Searching among crystals that contain niobium for a given mean nearest-neighbour distance

This section seeks, among 12 crystals that contain niobium, a crystal whose mean nearest-neighbour distance equals 2.881 Å to within 0.030 Å, with each candidate calculated in turn using optB88-vdW as implemented in CP2K.

Already known for each candidate is the mean atomic mass, which the following table lists.

| candidate | structure | mean atomic mass (u) |
|---|---|---|
| Zr5Nb | Pmmm | 91.5 |
| NbP | I4_1md | 61.9 |
| TaNbTe2S2 | P3m1 | 98.9 |
| Ta3Nb | Fm-3m | 158.9 |
| TaNbB2 | P4/mmm | 73.9 |
| NbWTe2Se2 | P3m1 | 115.0 |
| TaNbC2 | P-6m2 | 74.5 |
| TaNbC2 | R-3m | 74.5 |
| Li3NbS4 | P-43m | 30.2 |
| TaNb2C3 | Immm | 67.1 |
| TaNb2P3 | Immm | 76.6 |
| Ta2NbReSe8 | P3m1 | 106.1 |

For crystals that contain niobium, earlier results indicate that a higher mean atomic mass mostly comes with a larger mean nearest-neighbour distance. This relation is used to direct the search.

The search begins with TaNbC2 (P-6m2), whose mean nearest-neighbour distance comes out as 2.240 Å.

Because the value is below the target, Ta3Nb is tried next, since its mean atomic mass of 158.9 u is higher. It returns 2.866 Å.

The search therefore ends with this crystal, which matches the target of 2.881 Å after two runs.